### The strain along [110] under uniaxial stress that gives SiO2 (rutile) a chosen maximum zone-centre phonon frequency without LO shift

The target is a maximum zone-centre phonon frequency without LO shift of 914.09 cm⁻¹ for SiO2 (rutile), within 2.00 cm⁻¹. The setting to vary is strain along [110] under uniaxial stress. Each run uses PET-OMat-S+D3(BJ) in UPET 0.3.1. The settings at which a calculation may be performed are restricted to -1.2, 0, +1.2 and +2.4 %.

Start at -1.2 %. The result is 936.48 cm⁻¹. An end setting was tried first, and the value was too high. The remaining settings all lie on one side of it. Next comes 0 %, which gives 922.45 cm⁻¹. A straight line through the last two runs reaches the target at about +0.7 %. The nearest available setting is +1.2 %. It gives 912.95 cm⁻¹. This is within the tolerance. The search ends here.